Among 11 films with (010) faces, the goal is a maximum atomic spin moment of 2.7 μB, within 0.1 μB. Candidates are calculated individually with LDA using SIESTA. Before these calculations, the structures had been relaxed with a different method, PBEsol.

Earlier calculations give the density of states near the Fermi level for every candidate, listed below.

```
candidate        crystal structure                    film  DOS within 0.2 eV of the Fermi level (states/eV per atom)
MnCoP(010)                    Pnma                   3.4 Å                                                      0.862
TiVO4(010)                    Cmmm                   9.8 Å                                                      0.373
CrSb2(010)                    Pnnm                  10.1 Å                                                      0.733
MnFe2Ni3B6(010)                  –  9 Å, Mn at the surface                                                      0.450
Fe3CoNiPd(010)                Amm2                   7.3 Å                                                      1.065
Zr2VN3(010)                   Immm                   6.7 Å                                                      0.484
TaCrN2(010)                     Cm                   4.1 Å                                                      0.775
FeTe2(010)                       –  9 Å, Te at the surface                                                      1.028
RbCuBr3(010)                  Pbcn                  18.3 Å                                                      0.718
Fe3Te4S2(010)                    –   9 Å, S at the surface                                                      0.687
FeCo(010)                     Cmme                   4.0 Å                                                      1.110
```

Earlier results for films with (010) faces suggest that a higher density of states near the Fermi level usually goes with a larger maximum atomic spin moment, and we use that to guide the choice.

For the first calculation I took MnFe2Ni3B6(010). The result is 1.9 μB. Too low, so the next choice is Fe3Te4S2(010), whose density of states near the Fermi level is higher at 0.687 states/eV per atom. The result is 0.0 μB. For Fe3Te4S2(010) the result moved away from the target, which shows that the density of states near the Fermi level alone is not a reliable guide. Since the result is too low, I moved to a crystal with a higher density of states near the Fermi level, namely FeCo(010) (1.110 states/eV per atom), which gives 2.7 μB. With this result the crystal counts as a match for 2.7 μB, and no further candidates need to be checked.